Finding the biaxial strain in the (10-10) plane that gives CoNiSi4 (R-3m) a set strain normal to the plane

At which biaxial strain in the (10-10) plane does the strain normal to the plane of CoNiSi4 (R-3m) come to -1.6 %, within 0.2 %? We find out with PBEsol in VASP. We can run the calculation only at -2, -1, +1 and +2 %.

The search starts at -2 %, with a result of 1.7 %. Our current result is too high. Because a crystal that is stretched in a plane usually gets thinner across it, we choose -1 % next. That run gives 0.8 %. We draw a straight line through the last two results. It hits the target near +1.7 %. We run at +2 %, the closest setting, and get -1.6 %. This lies within the tolerance of the target, so the search ends.

Here are all the runs in order.

```
strain (%),normal strain (%)
-2,1.7
-1,0.8
2,-1.6
```